The task in this exercise is to find the biaxial strain in the (001) plane that brings the strain normal to the plane of SiO2 (C2) to −0.9 %, to within 0.2 %, using PBEsol as implemented in Quantum ESPRESSO. Calculations are available only at the following settings: -2, -1, +1 and +2 %.

Starting at −1 %, the calculation yields 1.0 %.

Physics tells us that a crystal that is stretched in a plane usually gets thinner across it. With the current value too high, the search moves to +1 %, which gives −1.0 %.

The search ends at +1 % with −1.0 %, after two runs.

For exactly −0.9 %, interpolation between the runs gives about +0.90 %.